The target is a minimum direct gap of 1.940 eV, within 0.100 eV. The candidates are 11 crystals of four elements. They are calculated one after the other with PBEsol in SIESTA 5.4.2. The table lists the formation energy of each candidate from earlier calculations.

| candidate | structure | formation energy (eV/atom) |
|---|---|---|
| Sr2HfPbO6 | Amm2 | -2.630 |
| Mg2CdWO6 | Imm2 | -2.065 |
| BaSrZr2O6 | Cmmm | -3.512 |
| BaZrAl2O6 | R32 | -3.057 |
| LuTa2AlSe8 | Cm | -0.767 |
| ZrHf2SiO8 | I-4m2 | -3.353 |
| LaNb2AgO7 | I-4m2 | -2.651 |
| Ge2Sn2Te3Se | Cm | -0.242 |
| YGa3B4O12 | R32 | -2.462 |
| Si3Ge3SnC | Cm | 0.173 |
| HfPt2SnS8 | C2/m | -0.803 |

Among crystals of four elements, those with a higher formation energy mostly have a smaller minimum direct gap. We use this trend to choose the next candidate.

1. The search begins with YGa3B4O12. The result is 4.854 eV.
2. Above target. We move to a higher formation energy and calculate Ge2Sn2Te3Se, at -0.242 eV/atom. This gives 0.388 eV.
3. Drawing a straight line through the last two points gives a formation energy near -1.013 eV/atom. HfPt2SnS8, at -0.803 eV/atom, is the nearest remaining choice. It yields 0.688 eV.
4. Below target. We move to a lower formation energy and calculate Mg2CdWO6, at -2.065 eV/atom. This gives 1.803 eV.

The range from -2.462 eV/atom to -2.065 eV/atom is where the wanted formation energy should lie. That range follows from the results so far and the rule that guided the search. It contains no untried candidate. The closest result was 1.803 eV, for Mg2CdWO6. The search ends here without a match.